## Search for the share of Zr replaced by Ti that gives Zr3HfO8 (P-4m2) a target electronic permittivity

The question is at which share of Zr replaced by Ti the electronic permittivity of Zr3HfO8 (P-4m2) reaches 6.10, within 0.10. Calculations with PBEsol in the unnamed plane-wave code answer it. Before these calculations, all structures were relaxed with PBE. Only the settings 0, 33.3, 66.7 and 100 % are available for runs.

A first run at 100 % gives 7.37. The first run used a setting at one end of the range. Its result was too high. Only settings on one side now remain. The next run uses 33.3 %. It gives 6.17. This matches the target of 6.10 closely enough. The search ends.